CoPt5Si2Ge (Pm): adjusting biaxial strain in the (001) plane to reach a given density

The aim is to find the biaxial strain in the (001) plane at which CoPt5Si2Ge (Pm) has a density of 14.63 g/cm³ to within 0.02 g/cm³, using MACE-MPA-0 in MACE 0.3.16. Only -1, 0, +1 and +2 % can be used as settings for the runs.

We started at 0 %, which gives 14.76 g/cm³. Because stretching a crystal usually lowers its density, a result that is too high calls for a move towards +2 %. That run gives 14.53 g/cm³. From the last two runs, a linear estimate gives roughly +1.1 %. The run at +1 %, the closest available, yields 14.64 g/cm³. That is within the tolerance of the target, so the search stops here.